# A target elastic constant C13 sought within crystals that contain silver

This entry records the search for a crystal, among 14 crystals that contain silver, with an elastic constant C13 of 85.1 GPa, within 3.0 GPa. The elastic constant C13 is calculated with PET-MAD-S 1.6 in UPET 0.3.1, one candidate at a time. Earlier calculations provide the formation energy for every candidate, as given in the following table.

```
candidate               formation energy (eV/atom)
AgAuPd6Sn4 (P-3m1)                          −0.394
NaAgCl2 (R-3m)                              −1.375
CdAg2Au (P-3m1)                             −0.043
CuAgSn (I4/mmm)                              0.093
SrAgSeCl (P4/nmm)                           −1.655
Sc2CuAg (P4mm)                              −0.168
BeAg2SnS4 (I-4)                             −0.578
Ag2Au2PdSb (P-4m2)                           0.150
Li2Ag (P6/mmm)                              −0.136
Cs2TiAg2Se4 (P4_2/mcm)                      −1.122
La2InAgSb4 (P-4m2)                          −0.777
InAgS2 (I-42d)                              −0.592
TiGaAgRu (I-4m2)                            −0.243
Ag3SCl (R3)                                 −0.323
```

Among crystals that contain silver, earlier results indicate that a higher formation energy mostly goes with a higher elastic constant C13. The choice of candidates follows this trend.

The search begins with CdAg2Au, for which the calculated elastic constant C13 is 68.7 GPa.

Too low. The search turns to Ag2Au2PdSb, whose formation energy of 0.150 eV/atom is higher, and finds 87.2 GPa.

This lies within the tolerance around the target of 85.1 GPa, so this crystal is the one sought. The search required two runs.